**The biaxial strain in the (100) plane at which Co3NiSi8 (C2/m) reaches a set density**

The task is to find the biaxial strain in the (100) plane at which the density of Co3NiSi8 (C2/m) reaches 5.03 g/cm³, within 0.01 g/cm³. Calculations with PET-OMat-S in UPET answer this. Calculations are available only at -1.5, 0, +1.5 and +3 %.

The first run is at +3 %. It gives 4.76 g/cm³. A result that is too low calls for a change of setting. The change is chosen because stretching a crystal usually lowers its density. +1.5 % is taken next. It yields 4.86 g/cm³. The last two runs define a straight line. It meets the target at about -1.0 %. The next run is at -1.5 %, the nearest available setting, and gives 5.03 g/cm³. The result matches the target of 5.03 g/cm³ within the tolerance. No further run is needed.